Calculations with rev-vdW-DF2, performed in VASP 6.6.1, are used to determine the biaxial strain in the (0001) plane at which the volume per atom of WMoTe4 (P-6m2) equals 26.14 Å³ to within 0.06 Å³. Within this study, a crystal can be evaluated at 0, +1, +2 and +3 % only.

Starting at +1 %, one obtains 25.79 Å³. So far the value is too low. It is known that stretching a crystal usually gives it more volume. The search therefore moves to +3 %, and the result is 26.56 Å³. The last two results, joined by a straight line, point to about +1.9 %. Calculation at the nearest available setting, +2 %, returns 26.17 Å³. The result lies within the tolerance, so the search is concluded.